## A search among single layers for a given electron affinity

The question is which of 12 single layers has an electron affinity of 1.39 eV, within 0.20 eV. The electron affinity is calculated with optB88-vdW in SIESTA, one candidate at a time.

For each candidate the band gap is known from earlier calculations and appears in the following table.

```
candidate  band gap (eV)
ZrHfS4              1.11
FeCl3               0.34
Tl2O                1.12
BN                  4.62
SbBr3               2.51
MoO3                1.49
SnO2                2.41
ZrSe2               0.57
PbBr2               2.90
ZrHfO4              4.35
CaCdH4O4            3.09
SnSe2               0.73
```

In single layers, as earlier results show, the electron affinity mostly falls as the band gap rises, being smaller where the band gap is larger, and the choice follows this.

For CaCdH4O4, the first candidate, the electron affinity comes out as 1.81 eV. Too high. Moving to a larger band gap, the next candidate is ZrHfO4 (4.35 eV), which gives 3.58 eV. The rule of thumb fails for ZrHfO4, whose result moved away from the target, so more than the band gap is at work. The search goes on. Since the result lies above the target, the next candidate should have a larger band gap. The choice is BN (4.62 eV), giving 1.48 eV. This crystal is therefore the one sought, found after three runs.